This section finds the pressure at which the density of Al4In2Sb5N (P3m1) comes to 5.15 g/cm³, within 0.02 g/cm³, using calculations with LDA in SIESTA. Calculations are available only at 0, 1.5, 3, 4.5 and 6 GPa.

At 0 GPa, the first calculation gives 4.91 g/cm³. The value found up to this point is too low. Pressure raises the density, so the search moves to 3 GPa, where the result is 5.15 g/cm³. The target is reached within the tolerance, and the search finishes here.